**Targeting a specified volume per atom in FeNi (P4/mmm) through control of biaxial strain in the (001) plane**

The aim is to find the biaxial strain in the (001) plane at which the volume per atom of FeNi (P4/mmm) reaches 11.32 Å³, within 0.01 Å³. This is determined by a series of SevenNet-l3i5 calculations in SevenNet 0.13.0. Calculations are available only at the following settings: -2, -1, 0, +1 and +2 %.

The first run, at +2 %, gives 11.37 Å³. So far the value is too high. It is known that stretching a crystal usually gives it more volume. The search therefore moves to +1 %, and the result is 11.32 Å³. This agrees with the target of 11.32 Å³ within the tolerance, and the search ends after two runs.